The search covers 9 crystals of space group Imm2 that contain sulfur, and ends when a candidate with a density of 4.7 g/cm³, within 0.1 g/cm³, is found. Each r2SCAN+rVV10 calculation is done in VASP. The table below gives the known mean atomic mass of every candidate.

| candidate | mean atomic mass (u) |
|---|---|
| WMo3Se2S6 | 68.5 |
| WMo3Te6S2 | 108.5 |
| W3MoS8 | 75.3 |
| WMo3S8 | 60.7 |
| AlGaTeS2 | 57.7 |
| Mo2Te3S | 101.1 |
| NbMo3S8 | 53.1 |
| ReMo3S8 | 60.9 |
| TaMo3S8 | 60.4 |

In earlier results for crystals of space group Imm2 that contain sulfur, those with a higher mean atomic mass have mostly had a higher density. This trend, which holds for crystals of space group Imm2 that contain sulfur, is used to guide the choice.

First, WMo3Se2S6 is calculated: 6.1 g/cm³. Too high, so NbMo3S8 is chosen next for its lower mean atomic mass of 53.1 u. Its result is 4.8 g/cm³. This crystal is therefore the one that was looked for, and no further candidates need checking.